I ask at which pressure the density of AlGa3As2N2 (P3m1) reaches 5.57 g/cm³, within 0.02 g/cm³, and answer this with PET-MAD-S 1.6 calculations in UPET 0.3.1. Only the settings 0, 2.5, 5, 7.5 and 10 GPa could be computed, so the answer has to be chosen from among them.

At 7.5 GPa, the first calculation yields 5.53 g/cm³.

At this point my result was too low. It is known that pressure raises the density, so the next setting I chose was 10 GPa, and it yielded 5.64 g/cm³.

No setting met the target. The target of 5.57 g/cm³ lies between the results for 7.5 GPa and 10 GPa, which are neighbouring settings, but neither result is within the tolerance. The closest is 7.5 GPa, with 5.53 g/cm³. A linear interpolation between the two suggests the target would be reached at about 8.4 GPa.